Using PBEsol in GPAW, we search for the biaxial strain in the (0001) plane at which the maximum zone-centre phonon frequency without LO shift of TiCdAsP (R3m) equals 423.9 cm⁻¹ within 0.8 cm⁻¹. In this exercise, calculations are limited to -2, -1, 0, +1 and +2 %.

We start at 0 % and get 429.8 cm⁻¹.

The value lies above the target, and one run alone does not show the direction. So we also calculate at -2 % and get 436.9 cm⁻¹.

Fitting a straight line through the last two runs gives about +1.7 % for the target. The next run is therefore at +2 %, the nearest available setting, and gives 421.6 cm⁻¹.

Drawing a straight line through the last two results, we expect the target at about +1.4 %. We run at the closest available setting, +1 %, and get 425.8 cm⁻¹.

So +1 % and +2 % bracket the target of 423.9 cm⁻¹, yet neither result is close enough. The nearer one is +1 %, giving 425.8 cm⁻¹. If we draw a straight line between the two results, it reaches the target at roughly +1.5 %.

The table below lists all the runs described above, in the order in which they were made.

\begin{tabular}{lr}
\hline
strain (\%) & max. phonon at Γ, no LO shift (cm⁻¹) \\
\hline
0 & 429.8 \\
-2 & 436.9 \\
2 & 421.6 \\
1 & 425.8 \\
\hline
\end{tabular}